The question is this. At what pressure does the transverse speed of sound of ZnTe (wurtzite) reach 1.973 km/s, within 0.004 km/s? We answer it with PBEsol calculations in VASP 6.6.1. The available settings are 0, 1.5, 3 and 4.5 GPa. No others can be run.

To begin, we take 0 GPa. This yields 2.034 km/s. The first setting was the outermost one available. Its value was too high. So the remaining choices all lie on one side. We try 1.5 GPa next and obtain 2.008 km/s. On a straight line through the last two results, the target lies at about 3.5 GPa. At 3 GPa, the nearest available setting, we get 1.975 km/s. This meets the target of 1.973 km/s. We stop here.

All of these runs are collected in the following table. They appear in the order they were carried out.

```
pressure (GPa)  transverse speed of sound (km/s)
0                                          2.034
1.5                                        2.008
3                                          1.975
```